Which of the crystals that contain niobium has the wanted Young's modulus?

Which of 8 crystals that contain niobium has a Young's modulus of 65 GPa, within 10 GPa? I calculate the Young's modulus with PET-OMAD-S in UPET 0.3.1, one candidate at a time. Earlier calculations give the formation energy of each candidate, listed in the table below.

```
candidate,structure,formation energy (eV/atom)
NbVN2,Pmm2,-1.314
Ti6TaNbSi8,Cmmm,-0.554
Nb6SnSb,Pm-3,-0.277
TaNb3,Fm-3m,0.004
RbNbS3,Amm2,-1.033
NbP,rock salt,-0.677
Nb3WMo3,R3m,0.332
Ta4NbVN6,P-6,-1.265
```

Earlier results on crystals that contain niobium link a higher formation energy to a lower Young's modulus in most cases, and I rely on that when picking candidates.

1. For Ta4NbVN6, the first crystal I calculate, the result is 428 GPa.
2. Too high, so the next candidate should have a higher formation energy. I pick TaNb3, with 0.004 eV/atom, which gives 60 GPa.

This is the crystal I was looking for, so the search ends here.